# Searching among crystals of space group Pm for a target minimum direct gap

Here the question was which of 8 crystals of space group Pm reaches a minimum direct gap of 0.37 eV, to within 0.05 eV. The candidates were done one after another with LDA in CP2K. We already have the mean nearest-neighbour distance of each candidate from previous calculations. They are:

```
candidate     mean nearest-neighbour distance (Å)
Ga4TeSeS2                                   2.363
Al8Se7S                                     2.407
Ga8Se7S                                     2.411
Bi2Sb2Te3Se3                                2.934
CdSnH2O4                                    1.427
Cd4Te3Se                                    2.706
In8Se7S                                     2.606
Si7SnC8                                     1.878
```

A helpful pattern from earlier work on crystals of space group Pm is that those with a larger mean nearest-neighbour distance mostly have a smaller minimum direct gap. We can use that to decide which candidate to try. The first candidate is Si7SnC8, and its minimum direct gap comes out at 1.74 eV. This is more than the target, which points toward a larger mean nearest-neighbour distance. Bi2Sb2Te3Se3, with 2.934 Å, gives 0.18 eV. Drawing a straight line through the last two points, the target should lie near a mean nearest-neighbour distance of 2.805 Å. The closest remaining candidate is Cd4Te3Se at 2.706 Å, which gives 0.37 eV. This crystal is the answer, since its result is within the tolerance of the target.